Locating the biaxial strain in the (001) plane at which Al4As3P (Pmm2) reaches the wanted band gap

Task for Al4As3P (Pmm2): tune the biaxial strain in the (001) plane until the band gap hits 0.89 eV, within 0.01 eV. All runs use PBEsol+D3(BJ) in VASP. We can run the calculations only at -2.4, -1.6, -0.8 and 0 %.

The run at -1.6 % gives 0.99 eV. Too high so far, and the direction is unclear from a single run. We add a run at -0.8 %: 1.07 eV. From the last two runs a straight line gives roughly -2.60 %. We take -2.4 % as the nearest setting. Result: 0.89 eV. That lies close enough to 0.89 eV, and the search ends after three runs.